Finding the biaxial strain in the (001) plane that gives Ta3Nb4N7 (I4/mmm) a set density

This section looks at the density of Ta3Nb4N7 (I4/mmm). We look for the biaxial strain in the (001) plane where it equals 11.45 g/cm³, within 0.02 g/cm³. All runs use PBE in VASP. The runs are limited to -3, -2, -1 and 0 %.

We begin with a run at -2 %. It gives 11.39 g/cm³.
The result was too low, so the setting had to change. From physics, stretching a crystal usually lowers its density. This points to -3 %, which gave 11.46 g/cm³.
This is within the tolerance of the target, so the search ends.
Between the runs, interpolation gives about -2.86 % for exactly 11.45 g/cm³.